For W3Mo5N8 (P-3m1) I looked for the pressure that gives a lattice parameter c of 22.9610 Å, accepting a deviation of up to 0.0060 Å. The calculations were done with CHGNet 0.3.0 in the chgnet package. Only the following settings can be run: 0, 3, 6 and 12 GPa.

A first calculation at 3 GPa yields 23.0635 Å. The value so far is too high. Since pressure usually shortens the lattice parameters, I moved to 12 GPa, which gave 22.9576 Å. That meets the target within tolerance. I ended the search after two runs.